Calculations with MACE-MPA-0 in MACE are made one candidate at a time to find which of 13 crystals that contain calcium has a shear modulus of 42 GPa, within 3 GPa. Previously calculated values of formation energy are as follows.

| candidate | formation energy (eV/atom) |
|---|---|
| CaLaAlO4 (I4mm) | -3.346 |
| CaZnTeSe (P3m1) | -1.104 |
| BaCa2PbO (P4/mmm) | -1.471 |
| CaZnCu4O6 (Pmm2) | -1.202 |
| Ca4SbPO (I4mm) | -1.692 |
| Ca2SeSO6 (Pmn2_1) | -2.155 |
| BaCaZr2O6 (Fm-3m) | -3.298 |
| Ca2ScNbO6 (Pmm2) | -3.126 |
| Ba3CaAs2O (P4/mmm) | -1.320 |
| CaCdHg6S8 (P-42m) | -0.411 |
| CaLaTa2O6 (Fm-3m) | -2.915 |
| CaZnCd2O4 (Cm) | -1.695 |
| CaNbSO2 (P4/mmm) | -2.265 |

Earlier results for crystals that contain calcium show that a higher formation energy mostly comes with a lower shear modulus. This trend guides the choice of candidates.

The search starts with CaCdHg6S8, which gives 12 GPa.

Too low. Moving to a lower formation energy, the next candidate is BaCa2PbO (-1.471 eV/atom), with a result of 28 GPa.

The linear estimate from the last two results is a formation energy of about -2.399 eV/atom. CaNbSO2, with -2.265 eV/atom, is the nearest remaining candidate. Its result is 43 GPa.

This crystal therefore meets the criterion, and the search stops after three runs.